Finding the right strain along [010] under uniaxial stress for a chosen volume per atom in TaGa (Cmmm)

For TaGa (Cmmm), the aim is a volume per atom of 15.678 Å³, within 0.020 Å³. The question is what strain along [010] under uniaxial stress gets there, and LDA calculations in GPAW answer it. The calculations can only be run at a fixed set of settings: -3, -1.5, 0, +1.5 and +3 %.

To begin with, a calculation at 0 % yields 15.810 Å³. The result so far is too high, and physics points the way: stretching a crystal usually gives it more volume. Moving accordingly to −3 % gives 15.671 Å³. Close enough: the search is complete.